The question here is at which pressure the lattice parameter c of Ga2B2PN3 (Pmm2) reaches 10.990 Å, within 0.030 Å. We answer it with PBE+D3(BJ) calculations in VASP. The list of possible settings is short: 0, 2, 4, 6 and 8 GPa. Nothing outside that list can be run.

The first run is at 6 GPa, and it gives 11.069 Å. Here the physics tells us where to go: pressure usually shortens the lattice parameters. Our value is too high, so we step to 8 GPa and get 10.982 Å. This is close enough to 10.990 Å, and we can stop after two runs.